**Biaxial strain in the (0001) plane as a route to a target in-plane stress in Sr2CaO3 (P-3m1)**

At what biaxial strain in the (0001) plane does the in-plane stress of Sr2CaO3 (P-3m1) reach 2.283 GPa within 0.400 GPa? Runs with revPBE+D3 in SIESTA settle this. Calculations are available only at -2.4, -1.2, +1.2 and +2.4 %, so the answer must be chosen from these settings.

Starting at +2.4 % gives 4.125 GPa. The value so far is too high. Since more stretching needs more tensile stress, the next run uses +1.2 %, which gives 2.153 GPa. With this result inside the tolerance, the search stops.